Tuning the band gap of GaIn5Se6 (single layer) by biaxial strain in its plane

My aim in this section is to find the biaxial strain in its plane at which GaIn5Se6 (single layer) attains a band gap of 1.83 eV, to within 0.03 eV. The calculations were done with PBEsol, using VASP. The available data are limited to the settings -1.5, -0.75, 0, +0.75 and +1.5 %.

At 0 %, the starting point, the result is 1.58 eV. The value is below the target, and a single run does not show which way to go. A second calculation at -0.75 % gives 1.71 eV. Drawing a straight line through the two most recent points, I expect the target at about -1.44 %. The nearest setting I can use is -1.5 %, giving 1.84 eV. With this result inside the tolerance, no further runs are needed. The search took three runs.